### A target minimum direct gap among films with (101) faces that contain oxygen

This section describes a search over 12 films with (101) faces that contain oxygen. The target is a minimum direct gap of 3.1 eV, with a tolerance of 0.1 eV, and each minimum direct gap is computed with r2SCAN in the unnamed plane-wave code, one candidate at a time. Earlier calculations provide the mean nearest-neighbour distance of every candidate, as summarized in the following table.

```
candidate      crystal structure    film  mean nearest-neighbour distance (Å)
CaMoO4(101)               I4_1/a   4.7 Å                               1.8452
ZrSO(101)                 P4/nmm   9.3 Å                               2.2720
Ba3Lu2O6(101)             I4/mmm   8.4 Å                               2.2479
GeO2(101)                 rutile   9.7 Å                               1.8038
CaWO4(101)                I4_1/a   9.5 Å                               1.8748
YVO4(101)                 I4_1/a   4.6 Å                               1.7874
TiO2(101)               P4_2/mnm   9.9 Å                               1.8375
HfGeO4(101)               I4_1/a  13.2 Å                               1.8174
SiO2(101)               P4_12_12   4.1 Å                               1.6254
LaZnPO(101)               P4/nmm  10.9 Å                               2.3496
Sr3Al2O6(101)             I4/mmm  11.0 Å                               2.0221
ZrO2(101)               P4_2/nmc   8.8 Å                               2.0648
```

In films with (101) faces that contain oxygen, as earlier results show, the minimum direct gap mostly decreases as the mean nearest-neighbour distance becomes larger. This served as our guide in the search.

The search begins with SiO2(101). Its minimum direct gap is 6.4 eV. Since the value is too high, the next choice is ZrO2(101), with a larger mean nearest-neighbour distance of 2.0648 Å. Its result is 4.3 eV. A linear estimate from the last two results gives a mean nearest-neighbour distance of about 2.3159 Å. The closest remaining candidate is LaZnPO(101), at 2.3496 Å. It gives 1.3 eV. The next candidate is chosen with a straight line through the last two results, which meets the target at a mean nearest-neighbour distance of about 2.1787 Å. This is closest to Ba3Lu2O6(101) (2.2479 Å), which gives 3.1 eV. Since this crystal meets the target, we stop here.